Strain along [001] under uniaxial stress as a control on the uniaxial stress of NaLi2F3 (I4/mmm)

We search for the strain along [001] under uniaxial stress that brings the uniaxial stress of NaLi2F3 (I4/mmm) to 1.690 GPa within 0.200 GPa, using PBE in VASP. Runs are available at -2, -1, +1 and +2 % and at no other setting.

Our first run uses −2 % and returns −1.970 GPa.

The value so far is too low. Since more stretching needs more tensile stress, the search moves to +1 %, which gives 0.831 GPa.

The linear estimate from the last two runs points to about +1.9 %, so we run at +2 %, the closest available setting. It yields 1.555 GPa.

This falls inside the tolerance, and no further run is needed.